## Finding the pressure that gives Sc (hcp) the wanted lattice parameter a

The question here is what pressure brings the lattice parameter a of Sc (hcp) to 3.277 Å, to within 0.004 Å. Calculations with r2SCAN in the unnamed plane-wave code answer it. The settings we could run are 0, 1.5, 3 and 4.5 GPa. Nothing in between was computed.

The first calculation, at 0 GPa, gives 3.331 Å. The value so far is too high. Since pressure usually shortens the lattice parameters, the next run goes to 1.5 GPa, which gives 3.304 Å. Drawing a straight line through the last two results puts the target near 3.0 GPa. I ran the nearest setting, 3 GPa, and got 3.279 Å. That is within the tolerance, so the search stops here.

Here are all the runs described above, in the order they were made.

```
pressure (GPa)  a (Å)
0               3.331
1.5             3.304
3               3.279
```